Finding the biaxial strain in the (0001) plane that gives AlBN2 (R3m) a chosen density

Using SevenNet 0.13.0 with SevenNet-0, runs at several values of the biaxial strain in the (0001) plane are made until the density of AlBN2 (R3m) is within 0.009 g/cm³ of 3.233 g/cm³. Runs are available only at the following settings: -1.6, -0.8, 0, +0.8 and +1.6 %.

A first run at 0 % yields 3.324 g/cm³.
Going to +1.6 % is the natural next step, because the value is too high and stretching a crystal usually lowers its density. The run at +1.6 % gives 3.239 g/cm³.
This result is close enough to the target of 3.233 g/cm³, and the search stops after two runs.